The mean nearest-neighbour distance of crystals that contain cobalt and the search for a target value

The aim is to find which of 12 crystals that contain cobalt has a mean nearest-neighbour distance of 2.471 Å, within 0.007 Å. The mean nearest-neighbour distance is calculated for one candidate at a time with PET-OMat-S in UPET. Each candidate's mean atomic mass is known in advance and is given in the following table.

```
candidate,mean atomic mass (u)
MnCoSb (I-4m2),78.5
HfV2Co2 (I4/mmm),79.6
CoNi2Cu4Pt (P4mm),78.2
MnCo2Sb (Heusler),73.6
MnFeCoNi (Pmmm),57.1
Fe2Co2Ni3Pt (I4mm),75.1
Fe3Co (Fm-3m),56.6
VCo2NiSi2 (P2_1/m),47.3
FeCoPd2 (Pmmm),81.9
CoNiPdRu (Pmmm),81.3
Fe3Co (Cmmm),56.6
LaZnCo2Ni2 (Ama2),73.3
```

The choice was guided by earlier results for crystals that contain cobalt, among which those with a higher mean atomic mass mostly also have a larger mean nearest-neighbour distance.

1. We start with CoNiPdRu, which gives a mean nearest-neighbour distance of 2.578 Å.
2. The value lies above the target. The next candidate, MnCo2Sb, has a lower mean atomic mass of 73.6 u and gives 2.601 Å.
3. The result of MnCo2Sb goes against the rule of thumb and lies further from the target, so the mean atomic mass does not explain everything. The search continues. Since the value is too high, the next candidate is Fe3Co (Fm-3m), with a lower mean atomic mass of 56.6 u. Its result is 2.461 Å.
4. From a straight line through the last two results, the target should lie at a mean atomic mass of about 57.8 u. MnFeCoNi, at 57.1 u, is the nearest of those left and gives 2.476 Å.

The result for MnFeCoNi, 2.476 Å, is close enough to 2.471 Å, and the search ends here.